### Volume per atom of Nd2MgCu2 (P4/mbm) as a function of biaxial strain in the (001) plane

Calculations with PBEsol in VASP were used to find the biaxial strain in the (001) plane that brings the volume per atom of Nd2MgCu2 (P4/mbm) to 21.990 Å³ within 0.020 Å³. Calculations are available only at -2.4, -1.6, -0.8 and 0 %.

Starting at 0 %, the calculation gives 22.214 Å³. Because stretching a crystal usually gives it more volume and the present value is too high, setting -0.8 % was taken next. It gave 22.095 Å³.

The last two results, connected by a straight line, meet the target at about -1.51 %. At -1.6 %, the closest available setting, the result is 21.984 Å³. The result agrees with the target of 21.990 Å³ within the tolerance, so no further runs were made.